At which strain along [110] under uniaxial stress does the volume per atom of La2Ti2O7 (Fd-3m) reach 12.703 Å³, to within 0.004 Å³? We answer this with PBEsol calculations in Quantum ESPRESSO. We can run the calculations at 0, +0.5, +1 and +1.5 %, and at no other settings.

We start at +0.5 % and obtain 12.646 Å³.

The current result is too low. We know that stretching a crystal usually gives it more volume, so we move to +1.5 %, and the value there is 12.701 Å³.

This result is close enough to 12.703 Å³, so we stop here.